Question: what pressure gives ScB2 (P6/mmm) a density of 3.88 g/cm³, within 0.01 g/cm³? The runs below use PBE as implemented in VASP. I can run calculations only at the following settings: 0, 3, 6 and 12 GPa.

At 0 GPa, the result is 3.66 g/cm³. The value so far is too low. Since pressure raises the density, I moved to 6 GPa, which gives 3.77 g/cm³.

The linear estimate from the last two runs is about 12.0 GPa. I run the closest setting, 12 GPa, and get 3.87 g/cm³. This meets the target within the tolerance, which ends the search after three runs.